The aim is to find the pressure at which the density of Ta3Ru5W2 (P2/m) reaches 15.41 g/cm³, within 0.04 g/cm³. This is determined by calculations with PBE in GPAW. Calculations can be carried out only at the following settings: 0, 4, 8, 12 and 16 GPa.

The search begins at 12 GPa, where the result is 15.69 g/cm³. At this stage the result was too high. It is known that pressure raises the density. Accordingly, the search moved to 8 GPa, where the calculated value was 15.49 g/cm³. The next run continues in the same direction, to 4 GPa, as the last step did not go far enough. It gives 15.28 g/cm³. The search ended without a matching setting. The results for 4 GPa and 8 GPa, adjacent among the available settings, bracket the target of 15.41 g/cm³, yet both lie outside the tolerance. The nearest result, 15.49 g/cm³, belongs to 8 GPa, and a straight line between the two results reaches the target at approximately 6.5 GPa.